# Setting the formation energy of AlBN2 (Pmc2_1) by share of N replaced by P

Target: a formation energy of −0.74 eV/atom for AlBN2 (Pmc2_1), within 0.01 eV/atom. Setting: share of N replaced by P. Method: PBEsol in SIESTA. Runs can be done only at 0, 25, 50, 75 and 100 %, and at no other settings.

At 25 %, the first result is −0.76 eV/atom. That is below the target, and a single run does not show which way to move, so a second run is made at 0 %. It gives −1.40 eV/atom.

That moved away from the target. Turning to the other side, the run at 50 % gives −0.74 eV/atom. Close enough to −0.74 eV/atom, so no further runs are needed.